To find a crystal among 12 crystals that contain indium with a Young's modulus of 161 GPa, within 5 GPa, the candidates were calculated one by one with SevenNet-0, using SevenNet.

For each candidate, the formation energy from earlier calculations is collected in the table below.

| candidate | formation energy (eV/atom) |
|---|---|
| AlInCdO4 (Imma) | -1.939 |
| AlGa3In2Sb6 (P3m1) | -0.128 |
| ScInO3 (R3c) | -2.556 |
| Al3InO6 (R3) | -2.625 |
| ZnIn6GeN8 (P3m1) | 0.021 |
| AlInTe3 (P6_3/mmc) | -0.279 |
| Zn4AlInO7 (P6_3/mmc) | -1.796 |
| Ga2InP3 (I-4m2) | -0.340 |
| Ga3InSb2As2 (Cm) | -0.210 |
| TaInO4 (P2/c) | -2.395 |
| InN (wurtzite) | 0.042 |
| In4Sb2AsP (Pm) | -0.141 |

For crystals that contain indium, a higher formation energy had mostly coincided with a lower Young's modulus in earlier results, so candidates were selected with this in mind.

The first candidate was AlInTe3, whose Young's modulus came out as 13 GPa. To bring the value up, the search moved to a lower formation energy: Al3InO6, with -2.625 eV/atom, gave 248 GPa. Based on a linear estimate from the last two results, the target corresponded to a formation energy of about -1.756 eV/atom. Next came Zn4AlInO7, the nearest remaining candidate (-1.796 eV/atom), which gave 126 GPa. A straight line through the last two results placed the target at a formation energy of about -2.034 eV/atom. Of the remaining candidates, AlInCdO4 came nearest, with -1.939 eV/atom, and gave 137 GPa. The result was too low. A candidate with a lower formation energy was therefore chosen, TaInO4 at -2.395 eV/atom, and it gave 161 GPa. This crystal therefore matched the target of 161 GPa, and the search was complete after five runs.